The question here is which biaxial strain in its plane gives GeSb2Te3Se (single layer) a band gap of 0.53 eV, within 0.01 eV. It is answered by a series of HSE06@PBE calculations in GPAW 26.7.0. All structures had first been relaxed using PBEsol, and these calculations start from the relaxed geometries. Calculations are available only at the settings -0.5, 0, +0.5 and +1 %.

The initial run is made at +1 % and gives 0.45 eV.

The result of the first run, made at an end of the range, is too low. Only settings on one side are left, and 0 % comes next, giving 0.52 eV. This meets the target of 0.53 eV within the tolerance, and the search concludes after two runs.